# Matching a required volume per atom within crystals that contain potassium

There are 15 crystals that contain potassium to choose from, and the goal is a volume per atom of 33.7 Å³ within 0.8 Å³. Candidates are calculated in turn with PET-MAD-S 1.6 in UPET 0.3.1. The following list gives the mean atomic mass of each candidate, known in advance.

| candidate | mean atomic mass (u) |
|---|---|
| CsK3F4 (Pm-3m) | 40.77 |
| K4AgAuSbAs (Cm) | 82.24 |
| KNa2Sb (Heusler) | 51.71 |
| K3P (Fm-3m) | 37.07 |
| K2PtBr6 (Fm-3m) | 83.63 |
| KInSn (half-Heusler) | 90.88 |
| K2AgPdF6 (Fm-3m) | 40.65 |
| K2PbBrF6 (Fm-3m) | 47.93 |
| KF (rock salt) | 29.05 |
| CsKInAgCl6 (P4/nmm) | 60.74 |
| RbK3Bi8 (P-4m2) | 156.22 |
| K6Au2Si3Ge5 (Pm) | 67.25 |
| KNbO3 (R3m) | 36.00 |
| KRhO2 (R-3m) | 43.50 |
| KSc2AgSe4 (P2/m) | 69.10 |

In earlier results for crystals that contain potassium, the mean atomic mass and the volume per atom mostly rise together. A higher mean atomic mass therefore points to a larger volume per atom, and that guides the choice. The search begins with K2PtBr6, which gives 31.1 Å³. Too low. The next candidate is KInSn, whose mean atomic mass is higher at 90.88 u, and it gives 33.6 Å³. That matches the target within the tolerance, so the search stops with this crystal.